The task is to find, among 12 crystals that contain zinc, a crystal whose Young's modulus is 180 GPa, with a tolerance of 5 GPa. Each candidate is calculated in turn using MACE-MPA-0 in MACE. Each candidate's mean nearest-neighbour distance, known from earlier work of this kind, is given in the table that follows.

```
candidate           mean nearest-neighbour distance (Å)
ScZn2PN4 (I-4)                                     1.82
Ca3ZnO4 (P-43m)                                    2.15
ZnCu5O6 (Amm2)                                     1.97
Zn4SiGe2SnN8 (P1)                                  1.90
Zn2BeHgS4 (P3m1)                                   2.29
Mg2ZnCdO4 (P4mm)                                   2.09
Zn3PbTe4 (Pm-3m)                                   3.02
EuZnCdP2 (P3m1)                                    2.64
MgZn4O5 (I-4m2)                                    2.00
Zn5HgSe3S3 (P3m1)                                  2.43
MgZn4CdO6 (Cm)                                     2.01
Ba3ZnP2Te (P4/mmm)                                 2.87
```

For crystals that contain zinc, previous results indicate that the Young's modulus is mostly lower where the mean nearest-neighbour distance is larger. The search makes use of this when choosing the next crystal.

We start with Zn5HgSe3S3. Its Young's modulus is 67 GPa. That is too low, so the next candidate is a crystal with a smaller mean nearest-neighbour distance: ScZn2PN4, whose mean nearest-neighbour distance is 1.82 Å. It gives 177 GPa. This crystal is therefore the one we were looking for, and no further candidates need checking.